### Locating a crystal with a chosen mean nearest-neighbour distance among crystals of the NiAs type

Among 9 crystals of the NiAs type, we look for one with a mean nearest-neighbour distance of 2.61 Å, within 0.02 Å, calculating the mean nearest-neighbour distance with CHGNet 0.3.0 in the chgnet package for one candidate at a time. The table below gives the mean atomic mass of each candidate, which is known beforehand.

```
candidate  mean atomic mass (u)
FeSe                      67.41
CoTe                      93.27
PtBi                     202.03
AuSn                     157.84
NiTe                      93.15
PdBi                     157.70
MnTe                      91.27
VP                        40.96
NbC                       52.46
```

For crystals of the NiAs type, earlier results indicate that the mean nearest-neighbour distance is mostly larger where the mean atomic mass is higher. We rely on this when choosing candidates.

1. The first candidate is PtBi, with a mean nearest-neighbour distance of 2.88 Å.
2. Since the value is too high, the next candidate should have a lower mean atomic mass. We chose PdBi, with 157.70 u, and found 2.88 Å.
3. The result exceeds the target, which points to a lower mean atomic mass. We therefore take CoTe (93.27 u) and obtain 2.61 Å.

That result lies within the tolerance, which makes this crystal the one sought. The search took three runs in total.